We searched among 12 crystals that contain sulfur for one with a band gap of 4.928 eV, within 0.100 eV, calculating the band gap with G0W0@LDA in ABINIT 10.8.3 for one candidate at a time. All calculations were performed on structures that had previously been relaxed with PBEsol.

The known values of the mean atomic mass for the candidates are collected in the following table.

| candidate | structure | mean atomic mass (u) |
|---|---|---|
| SrS | rock salt | 59.8 |
| KLiH2S2 | P-4m2 | 18.7 |
| K2S | antifluorite | 36.8 |
| Pb2TeS | R-3m | 143.5 |
| TiPbSO2 | P4mm | 63.8 |
| Ag4SO | P-43m | 79.9 |
| NaLiS | P4/nmm | 20.7 |
| MgS | rock salt | 28.2 |
| ZnCd2S3 | P3m1 | 64.4 |
| Zn3SeS2 | P3m1 | 56.5 |
| MgCd2S3 | P3m1 | 57.6 |
| BaZrS3 | P3m1 | 64.9 |

Earlier results for crystals that contain sulfur show that those with a higher mean atomic mass mostly have a smaller band gap, and this trend guided the choice among the candidates.

1. The search started with Pb2TeS, whose band gap comes out as 0.713 eV.
2. The value falls short of the target, and we therefore selected K2S, whose mean atomic mass of 36.8 u is lower. Its calculation gives 4.130 eV.
3. This is below the target, so we turned to a crystal with a lower mean atomic mass, namely KLiH2S2 (18.7 u), which gives 4.952 eV.

With agreement within the tolerance, this crystal is the one sought, found after three runs.